The question is at which share of Al replaced by Sc the longitudinal speed of sound of AlN (zinc blende) reaches 9.39 km/s, to within 0.10 km/s. Calculations with VASP at the PBEsol level are used to answer it. Calculations are, however, available only at 0, 25, 50, 75 and 100 %, so the answer must be drawn from these settings alone.

The calculation at 0 % returns 10.56 km/s. 50 % is taken next, because the first run, made at the outermost setting, returned a value that was too high and so left only one direction open. The value at 50 % is 8.56 km/s.

A linear estimate from the last two points places the target near 29 %, so the next run is at 25 %, the closest setting available. It gives 9.36 km/s. The result lies within the tolerance, so no further runs are needed.